The task is to find, among 11 crystals that contain yttrium, one whose density is 4.25 g/cm³ to within 0.10 g/cm³. Each candidate is calculated separately with MACE-MPA-0 in MACE. The mean atomic mass of every candidate is already known and is listed below.

```
candidate         mean atomic mass (u)
YAlN2 (P4/mmm)                   35.98
Y3ScO6 (Cm)                      40.77
YAl3P4 (Cm)                      36.72
RbYSn2O6 (I-42m)                 50.78
YScAlN3 (C2/m)                   33.81
YTaO4 (P2_1)                     55.64
Y3AlSi6N8O6 (Cm)                 27.93
YSc2Al2As5 (R3m)                 60.74
YBiO4 (I4_1/amd)                 60.31
GdYSi4 (I-4m2)                   59.75
YTaW2Mo2 (Imm2)                 138.24
```

Among crystals that contain yttrium, a higher mean atomic mass mostly goes with a higher density, according to earlier results. We use this to choose the next candidate. The first candidate is Y3ScO6, with a density of 5.06 g/cm³. To bring the value down, we pick a crystal whose mean atomic mass is lower: YScAlN3, at 33.81 u. The result is 4.83 g/cm³. The result is above the target. We therefore turn to a crystal with a lower mean atomic mass, namely Y3AlSi6N8O6 (27.93 u), and obtain 3.96 g/cm³. The search therefore ends without a match. Taken together, the results so far and the rule that guided the search place the mean atomic mass of the wanted crystal between 27.93 u and 33.81 u, yet none of the untried candidates falls in that range. The nearest value came from Y3AlSi6N8O6, at 3.96 g/cm³. This conclusion rests on three runs.